In this example we want to find the pressure at which the volume per atom of CuAgCl2 (P-4m2) comes to 20.2 Å³, within 0.1 Å³. We answer this with calculations using PBEsol in VASP. Only 0, 1, 2, 3 and 4 GPa are available as settings for the runs, and any answer must be chosen from among them.

The first run is made at 0 GPa and gives a value of 21.6 Å³. Because the current value is too high, we need to push it the other way. Here a basic physical fact helps: pressure lowers the volume per atom. Following it, we choose 1 GPa and obtain 21.1 Å³. Using a straight line through the last two points, we estimate that the target lies at about 2.8 GPa. The run at 3 GPa, the nearest available setting, yields 20.2 Å³. The result lies within the tolerance, which means the search is finished. Reaching 20.2 Å³ took three runs.